We searched for the share of Ga replaced by Al that brought the volume per atom of GaN (zinc blende) to 10.716 Å³, within 0.040 Å³, using PET-OMAD-S calculations performed with UPET 0.3.1. The grid of settings comprised 0, 25, 50, 75 and 100 % only.

The search began at 50 %, where the value was 10.928 Å³. Since the value was above the target and one run gave no indication of direction, a second calculation was performed at 100 %, yielding 10.496 Å³.

A straight line through the last two runs reached the target at about 75 %. The nearest available setting was 75 %, which gave 10.711 Å³. This lay close enough to the target of 10.716 Å³, and the search stopped after three runs.